**Identifying a crystal of suitable bulk modulus among crystals that contain selenium**

To find a bulk modulus of 52.4 GPa within 0.7 GPa among 11 crystals that contain selenium, the candidates are calculated one by one with Stillinger-Weber in LAMMPS. The following table reports the mean nearest-neighbour distance of each candidate from earlier calculations.

```
candidate	mean nearest-neighbour distance (Å)
Cd6HgTe6Se (Cm)	2.7499
CdSe (zinc blende)	2.6197
Zn2CdHg5Se4S4 (Amm2)	2.4827
Cd7HgTe2Se6 (Amm2)	2.6445
ZnHg2SeS2 (I-4m2)	2.4669
CdHg3Se2S2 (P3m1)	2.5563
Cd4Te2SeS (P-42m)	2.6335
Zn6Te2Se3S (C2)	2.4550
Zn3Cd3Te2Se2S2 (Pc)	2.4845
ZnCd3Se3S (Amm2)	2.5193
HgCdSe2 (R3m)	2.6234
```

Within crystals that contain selenium, earlier results link a larger mean nearest-neighbour distance to a smaller value of bulk modulus in most cases. The candidates are chosen accordingly.

The search starts with Zn2CdHg5Se4S4, whose bulk modulus comes out as 64.4 GPa.

Too high a value calls for a larger mean nearest-neighbour distance, so HgCdSe2 (2.6234 Å) follows. It gives 52.6 GPa.

This crystal fulfils the condition, which concludes the search.